ZrTaNb4N6 (P3m1) and biaxial strain in the (0001) plane: a step-by-step search for a wanted strain normal to the plane

Suppose we want the strain normal to the plane of ZrTaNb4N6 (P3m1) to be −0.229 %, within 0.050 %. At which biaxial strain in the (0001) plane does this happen? We find out through calculations with PET-MAD-S 1.6, run in UPET 0.3.1. Only -1.5, -0.75, +0.75 and +1.5 % are available as settings for the runs, and any answer must be chosen from among them.

To get started, we calculate at −1.5 % and obtain 0.423 %. Because the current value is too high, we need to push it the other way. Here a basic physical fact helps: a crystal that is stretched in a plane usually gets thinner across it. Following it, we choose −0.75 % and obtain 0.211 %.

A linear estimate from the last two runs points to roughly +0.81 %. The nearest setting we can use is +0.75 %, which gives −0.227 %. That is close enough to −0.229 %, so the answer is +0.75 %, where the value is −0.227 %. Altogether we needed three runs.